The question is at which biaxial strain in the (11-20) plane the mean nearest-neighbour distance of GaB5N6 (P-62m) reaches 1.4749 Å, within 0.0009 Å. It is answered by rev-vdW-DF2 calculations in VASP 6.6.1. Runs can be performed at the following settings only: -2.4, -1.6, -0.8 and 0 %.

At 0 %, a value of 1.4931 Å is found in the first run. It is known that stretching a crystal usually moves its atoms apart. With the current value too high, the search was therefore moved to -0.8 %, which gave 1.4867 Å. The last two runs are joined by a straight line, which meets the target at about -2.27 %. The nearest setting, -2.4 %, gives 1.4744 Å. Since the tolerance is satisfied, the search stops at this point, after three runs.

For reference, all runs are collected below in the order in which they were made.

| strain (%) | mean nearest-neighbour distance (Å) |
|---|---|
| 0 | 1.4931 |
| -0.8 | 1.4867 |
| -2.4 | 1.4744 |